Finding the biaxial strain in the (001) plane that gives NiB (Cmcm) a chosen Fermi velocity

Here the biaxial strain in the (001) plane serves as the setting to be tuned. The goal is a Fermi velocity of 4.436 ×10⁵ m/s for NiB (Cmcm), within 0.010 ×10⁵ m/s, as calculated with PBEsol in VASP. Each calculation must use one of the settings 0, +1, +2 and +3 %. Settings outside this list are not available.

The initial setting is 0 %. It gives 4.568 ×10⁵ m/s. The first run was made at an extreme setting. Its result was too high. This left only the settings on one side as candidates. The next choice was +1 %, which gave 4.506 ×10⁵ m/s. A straight line through the last two runs reaches the target at about +2.1 %. The nearest available setting is +2 %, which gives 4.429 ×10⁵ m/s. The target was 4.436 ×10⁵ m/s, and this result lies within the tolerance. The search therefore ends.